Finding the share of Zn replaced by Cd that gives Zn3WN4 (Pmn2_1) a chosen lattice parameter a

For Zn3WN4 (Pmn2_1), we search for the share of Zn replaced by Cd that brings the lattice parameter a to 6.943 Å, accepting any result within 0.009 Å. All runs use PBEsol in VASP. Runs are available at 0, 16.7, 66.7, 83.3 and 100 % and at no other settings.

Starting at 0 %, we get a result of 6.496 Å. With the starting setting at the edge of what is available and its result below the target, the search can only proceed in one direction. It moves to 66.7 %, where the calculation returns 6.863 Å.

From the last two results, a linear estimate places the target at roughly 81 %. The run at 83.3 %, the nearest available setting, yields 6.916 Å. The result moved the right way but is still short of the target, so we go on to 100 %, which gives 6.961 Å. The target of 6.943 Å is bracketed by the results of the adjacent settings 83.3 % and 100 %, and neither result lies within the tolerance. This ends the search without a match. The best available is 100 %, with 6.961 Å, while a straight line between the two results gives about 93 % as the setting that would reach the target.